The aim of this search is a density of 3.2 g/cm³ within 0.4 g/cm³ among 10 crystals of space group R-3m that contain titanium. The density of each candidate was calculated individually with EAM in LAMMPS.

For all candidates, the mean atomic mass is known beforehand. The values are listed below.

| candidate | mean atomic mass (u) |
|---|---|
| Zr2TiAl | 64 |
| TiTa3 | 148 |
| TiW3 | 150 |
| MgTi | 36 |
| Ti2Al3 | 35 |
| Ti3Mo2 | 67 |
| Ti2Co3Ag | 63 |
| TiMo3 | 84 |
| TiTaW2Mo4 | 123 |
| Zr2Ti3 | 65 |

Among crystals of space group R-3m that contain titanium, a higher mean atomic mass has mostly gone with a higher density in earlier results, and I chose candidates accordingly.

1. Starting with TiMo3, I obtain 8.7 g/cm³.
2. The value is above the target. Moving to a lower mean atomic mass, I calculated Ti2Al3, whose mean atomic mass is 35 u, and found 3.4 g/cm³.

This crystal is therefore the one I was looking for.